### Searching among point defects in crystals that contain bromine for a wanted change in volume per atom

We search 11 point defects in crystals that contain bromine for a change in volume per atom of 0.8 %, within 0.1 %, running rVV10 in the unnamed plane-wave code for one candidate at a time. Earlier calculations give the following values of distance to the site's neighbours for the candidates:

| candidate | crystal structure | defect | mean distance to neighbours (Å) |
|---|---|---|---|
| ThBaBr6 | Pmma | Y-doped, cell of 32 atoms | 3.1027 |
| TiPBr | P3m1 | Ge-doped, cell of 27 atoms | 2.6157 |
| ScVBr6 | P-31m | Mg-doped, cell of 48 atoms | 2.6744 |
| GeSnI2Br2 | P2/m | Bi-doped, cell of 24 atoms | 3.1928 |
| Mo2SBr2 | Cmcm | Se-doped, cell of 30 atoms | 2.5800 |
| YBr | P-3m1 | 5.56% La | 3.0813 |
| Ru2Br3Cl3 | Amm2 | 8.33% S | 2.2267 |
| CrCuBr4 | P2/m | S-doped, cell of 24 atoms | 2.2674 |
| Pb3I5Br | P3m1 | Te-doped, cell of 36 atoms | 3.1580 |
| Ge3I5Br | P3m1 | 16.7% In | 3.1584 |
| MgGe2Br6 | P-3m1 | Ga-doped, cell of 36 atoms | 2.8206 |

Earlier results for point defects in crystals that contain bromine show that those with a larger distance to the site's neighbours mostly have a larger change in volume per atom. We use this to guide the choice. The first candidate is Ge3I5Br with 16.7% In, with a change in volume per atom of 1.0 %. The value is above the target. A smaller distance to the site's neighbours is therefore sought, and YBr with 5.56% La (3.0813 Å) is calculated next, giving 0.8 %. This crystal meets the target, and the search ends after two runs.